Controlling the mean nearest-neighbour distance of Ba4ZrHf3S12 (P-1) with the strain along [001] under uniaxial stress

The question here is at which strain along [001] under uniaxial stress the mean nearest-neighbour distance of Ba4ZrHf3S12 (P-1) comes to 2.642 Å, to within 0.001 Å. Calculations with r2SCAN in VASP are used to find it. We are restricted here to a fixed set of settings, namely -3, -2, -1 and 0 %.

Our starting point is 0 %. There the result is 2.650 Å.

The result is too high. Physics helps with the next choice here: stretching a crystal usually moves its atoms apart. Following this, we move to -2 %, which gives 2.633 Å.

A linear estimate from the last two runs points to about -0.9 %. The nearest setting we can use is -1 %, and it gives 2.642 Å.

This value is close enough to the target, so the search is finished.